Which of 13 films that contain zinc has an electron affinity of 2.9 eV, within 0.1 eV? The electron affinity is calculated for one candidate at a time with r2SCAN in the unnamed code. All calculations start from geometries previously relaxed with PBEsol.

Previous calculations give the following band gaps for the candidates.

| candidate | crystal structure | film | band gap (eV) |
|---|---|---|---|
| Zn2SeS(010) | Cm | 9.7 Å | 2.7 |
| ZnCd3HgTe5(010) | Cm | 9.1 Å | 1.7 |
| Zn2Sn2SO5(001) | – | 12 Å, S at the surface | 0.7 |
| ZnBeGeSnP4(100) | I-4 | 13.5 Å | 0.2 |
| MgZn3O4(010) | Cm | 8.1 Å | 2.2 |
| MgZn4O5(100) | I-4 | 10.8 Å | 1.6 |
| SrZn2Sb2(11-20) | P-3m1 | 9.0 Å | 1.0 |
| ScZnInO4(11-20) | R3m | 6.8 Å | 2.4 |
| ZnSnO3(001) | – | 12 Å, O at the surface | 2.2 |
| ScZn2Te3H(11-20) | P-6m2 | 9.7 Å | 0.7 |
| ZnS(11-20) | R3m | 3.8 Å | 3.5 |
| MgZn2CdS4(11-20) | P3m1 | 7.8 Å | 3.0 |
| Zn5TeSe2S2(010) | Imm2 | 4.0 Å | 2.3 |

Earlier results for films that contain zinc show that those with a larger band gap mostly have a smaller electron affinity. This relation guides the choice of the next candidate.

The first candidate is ZnBeGeSnP4(100), with an electron affinity of 4.9 eV.

The value lies above the target. Moving to a larger band gap, the next choice is MgZn3O4(010) (band gap: 2.2 eV), with the result 3.9 eV.

The last value being too high, MgZn2CdS4(11-20) follows, with a larger band gap of 3.0 eV. It returns 3.4 eV.

Since the value exceeds the target, the next candidate has a larger band gap. This is ZnS(11-20) (3.5 eV), which yields 2.9 eV.

This is the crystal that was sought, and the search ends here.